We searched for the strain along [1-100] under uniaxial stress that gave Zn6Te5Se (P3m1) a volume per atom of 27.384 Å³, within 0.020 Å³. The calculations used Stillinger-Weber in LAMMPS. The answer had to come from runs at -2, -1, 0, +1 and +2 %. Those were the only settings allowed.

We started at −1 %. The result was 27.290 Å³. We had a value that was too low. The physics was clear: stretching a crystal usually gives it more volume. So 0 % came next. Its result was 27.385 Å³. That fell within the tolerance. No further run was needed. By interpolation, exactly 27.384 Å³ corresponded to about −0.01 %.